Take 8 films that contain sulfur. We're looking for an ionisation energy of 5.25 eV, to within 0.04 eV. We compute one candidate at a time, with vdW-DF-C09 in SIESTA. One thing to know: the crystal structures came from an earlier relaxation with PBEsol.

Here is what earlier calculations give for the band gap of each candidate.

```
candidate,crystal structure,film,band gap (eV)
CuAgS(100),Cmcm,3.9 Å,2.595
Pb5Te2Se2S(11-20),R3m,6.6 Å,0.554
Cd5Te2SeS2(11-20),R3m,4.3 Å,2.263
KCSN(010),Pbcm,16.4 Å,4.090
CdPbSeS(11-20),R3m,6.1 Å,2.084
MgZn4Se4S(11-20),R3m,8.0 Å,2.421
Mg2Si2SO5(100),–,"12 Å, S at the surface",2.525
RbInS2(110),I-42d,10.4 Å,2.133
```

Here is a useful trend. Among films that contain sulfur, when the band gap is larger, the ionisation energy is mostly higher too. Earlier results show this. We follow it.

Start with MgZn4Se4S(11-20). It comes out at 6.01 eV. Above target. Next is Pb5Te2Se2S(11-20), whose band gap is smaller, at 0.554 eV. We get 4.60 eV. Below target. Next is CdPbSeS(11-20), whose band gap is larger, at 2.084 eV. We get 5.24 eV. That matches 5.25 eV. This is the one. It took three runs.